Question: at which thickness of a film with (11-20) faces does the minimum direct gap of ZnS (wurtzite) reach 2.607 eV, within 0.010 eV? We answer this with PBEsol calculations in GPAW. Runs are only possible at 5.7, 7.6, 9.5 and 11.3 Å.

The search begins at 11.3 Å, with a result of 2.538 eV.

The opening run used one end of the settings. Its value is below what we want. Only the settings on one side can help now. With 7.6 Å, the result is 2.716 eV.

The results at 7.6 Å and 11.3 Å bracket the target. We try 9.5 Å, which lies in between. The result is 2.611 eV.

This value is close enough to the target of 2.607 eV. The search took three runs.